The aim is to identify, among 13 crystals of space group C2/m, a crystal whose formation energy is -1.0361 eV/atom within 0.0600 eV/atom. Candidates are calculated sequentially with PBEsol, using SIESTA. The candidates and their mean nearest-neighbour distance, known from earlier calculations, are as follows.

```
candidate    mean nearest-neighbour distance (Å)
Ta2Cl                                     2.5849
CoNi3                                     2.4403
Hf6C5                                     2.2345
TaP2                                      2.4483
Fe2Co3                                    2.4514
Ga13Fe                                    2.6128
Zr6B5C                                    2.3724
Mn3Co3S2O4                                2.0543
Zr6CN5                                    2.2780
SnPb4Te5                                  3.1998
Rh3Te4                                    2.6613
Ge3SnTe2Se2                               2.8678
LaInAu2O4                                 2.0829
```

Within crystals of space group C2/m, earlier results associate a larger mean nearest-neighbour distance mostly with a higher formation energy, which guides the choice. Zr6B5C is calculated first. Its formation energy is -0.5509 eV/atom. With the value too high, the next choice is LaInAu2O4, whose mean nearest-neighbour distance of 2.0829 Å is smaller. The calculation gives -1.5883 eV/atom. A linear estimate from the last two results puts the target near a mean nearest-neighbour distance of 2.2370 Å. The nearest remaining candidate is Hf6C5 (2.2345 Å), which yields -1.0147 eV/atom. The value is within the tolerance of the target, so this is the crystal that was looked for, and three runs were needed.